Finding the pressure at which HfTiPb2O6 (P4/mmm) reaches a given volume per atom

At which pressure does the volume per atom of HfTiPb2O6 (P4/mmm) come to 13.281 Å³, to within 0.030 Å³? We answer this question with PBE calculations in VASP. Only the settings 0, 2.5, 5 and 10 GPa may be used for runs. Intermediate values are not accessible.

The first run, at 0 GPa, gives 13.457 Å³. Because pressure lowers the volume per atom, a result that is too high tells us on which side of the current setting to look. The next run uses 2.5 GPa and yields 13.264 Å³. The result is within the tolerance, so the target of 13.281 Å³ is met and no further runs are needed.